In this example we want to find the shear strain between [11-20] and [1-100] at which the minimum direct gap of ZnCd3Se4 (P3m1) comes to 0.629 eV, within 0.005 eV. We answer this with calculations using WC in SIESTA. Only 0, +1.5, +3 and +4.5 % are available as settings for the runs, and any answer must be chosen from among them.

To get started, we calculate at 0 % and obtain 0.661 eV. Since the first run sat at the edge of the available settings and its value was too high, all remaining candidates lie on one side. Of these, +3 % comes next, and it gives 0.600 eV. A straight line through the last two runs reaches the target at about +1.6 %. The nearest setting available is +1.5 %, and it gives 0.631 eV. That result is close enough to the target, 0.629 eV, and the search ends after three runs.